Which strain along [001] under uniaxial stress gives CsPbF3 (cubic perovskite) a volume per atom of 22.14 Å³, within 0.02 Å³, is the question here, and calculations with PBEsol in VASP 6.6.1 settle it. We restrict the runs to -1.5, -0.75, 0, +0.75 and +1.5 %, and no intermediate settings are computed.

At 0 %, the first calculation yields 22.25 Å³. The value so far is too high. Since stretching a crystal usually gives it more volume, the search moves to -1.5 %, which gives 22.04 Å³. The linear estimate from the last two runs points to about -0.79 %. We run the nearest available setting, -0.75 %, and obtain 22.14 Å³. This meets the target of 22.14 Å³ within the tolerance, so no further runs are needed.